# SrTiO3 (cubic perovskite): setting the energy above the undeformed crystal by changing the biaxial strain in the plane normal to [001]

The target is an energy above the undeformed crystal of 5 meV/atom for SrTiO3 (cubic perovskite), with a tolerance of 1 meV/atom. The biaxial strain in the plane normal to [001] is varied, and each setting is calculated with LDA in the unnamed plane-wave code. Only the values +0.6, +1.2, +1.8, +2.4 and +3 % can be sampled in the calculations.

At +3 %, the first run gives 25 meV/atom. The value so far is too high. We know that the energy rises as the crystal is deformed further. The next run therefore used +2.4 %. It gave 16 meV/atom.

The value moved toward the target but did not reach it. The next run goes further, to +1.8 %. It gives 9 meV/atom. The direction was right, but the step was too small. A run further on, at +1.2 %, gives 4 meV/atom. With 4 meV/atom at +1.2 %, the target of 5 meV/atom is met. In total, four runs were made.